Crystals of space group Cm screened for a given density

Sought is a crystal among 10 crystals of space group Cm whose density is 5.488 g/cm³ (within 0.100 g/cm³). Candidates are calculated one after the other with PET-OMat-S+D3(BJ), using UPET 0.3.1. The mean atomic mass is already known for each candidate and is listed below.

| candidate | mean atomic mass (u) |
|---|---|
| Si2TeS3 | 47 |
| Al2In4As3P3 | 69 |
| GaIn3Se4 | 91 |
| Al5Ga3Sb2As6 | 65 |
| AlB5PN5 | 15 |
| Ga2TeSe | 87 |
| Zr2HfSnS8 | 61 |
| ZnAlCuSe3 | 65 |
| Ga2In4TeSe5 | 93 |
| GaIn4AsP4 | 73 |

For crystals of space group Cm, earlier results indicate that the density is mostly higher when the mean atomic mass is higher. This trend was applied when selecting candidates.

The first candidate is ZnAlCuSe3, for which 4.990 g/cm³ is obtained. Since the value is too low, a higher mean atomic mass is looked for. GaIn4AsP4 (73 u) is chosen and gives 4.849 g/cm³. For GaIn4AsP4, the value moved away from the target, contrary to the rule of thumb. The mean atomic mass is therefore not the only factor, and the search goes on. With the result below the target, Ga2TeSe is calculated next, as its mean atomic mass of 87 u is higher. This yields 5.261 g/cm³. The result is below the target. GaIn3Se4, whose mean atomic mass is higher (91 u), is calculated next, and 5.392 g/cm³ is obtained. The search is complete at this point. The crystal sought is this one, found after four runs.